Calculations with GFN1-xTB in tblite are used to find the biaxial strain in the (001) plane at which SiGe (P2_1/m) has a maximum zone-centre phonon frequency without LO shift of 398.3 cm⁻¹. A deviation of up to 3.0 cm⁻¹ is accepted. Only -2.4, -1.2, 0, +1.2 and +2.4 % are possible as settings for the runs.

A first run at 0 % gives 429.3 cm⁻¹. The value lies above the target. Since the direction is not yet known, a second run follows at -2.4 %. It gives 463.6 cm⁻¹. A straight line through the last two runs reaches the target at about +2.2 %. The nearest available setting is +2.4 %, which gives 397.7 cm⁻¹. That lies within the tolerance around the target of 398.3 cm⁻¹. The search stops here.

The table below lists every run described above, in the order in which it was made.

| strain (%) | max. phonon at Γ, no LO shift (cm⁻¹) |
|---|---|
| 0 | 429.3 |
| -2.4 | 463.6 |
| 2.4 | 397.7 |